**ZrTi3Si4 (Pm): setting the mean nearest-neighbour distance by shear strain between [001] and [010]**

This section looks for the shear strain between [001] and [010] that brings the mean nearest-neighbour distance of ZrTi3Si4 (Pm) to 2.515 Å within 0.001 Å. Each run is a PBE calculation in GPAW 26.7.0. You can pick from 0, +0.75, +1.5 and +2.25 %, and no other settings are possible for the runs.

The first setting is 0 %, which gives 2.520 Å. The first run, at the outermost setting, gave a value that is too high. With that, the search can only move in one direction. Next comes +0.75 %, with a result of 2.515 Å. That is close enough to 2.515 Å, and the search ends after two runs.